**The strain along [001] under uniaxial stress at which NiSi (Pmmn) reaches a chosen maximum zone-centre phonon frequency without LO shift**

Using r2SCAN in VASP 6.6.1, I searched for the strain along [001] under uniaxial stress at which the maximum zone-centre phonon frequency without LO shift of NiSi (Pmmn) equals 502.4 cm⁻¹, within a tolerance of 4.0 cm⁻¹. Please keep in mind that the runs are restricted to -4.5, -3, -1.5 and 0 %.

The first run, at −1.5 %, gave 447.1 cm⁻¹. The result is too low, but a single run cannot indicate the direction. A second run at −3 % gave 473.7 cm⁻¹.

The last two runs, joined by a straight line, suggest about −4.6 %. At −4.5 %, the nearest setting available, the result was 502.9 cm⁻¹. As this is within the tolerance, no further runs were needed. The search took three runs in total.

The following table summarises each run in turn, from first to last.

| strain (%) | max. phonon at Γ, no LO shift (cm⁻¹) |
|---|---|
| −1.5 | 447.1 |
| −3 | 473.7 |
| −4.5 | 502.9 |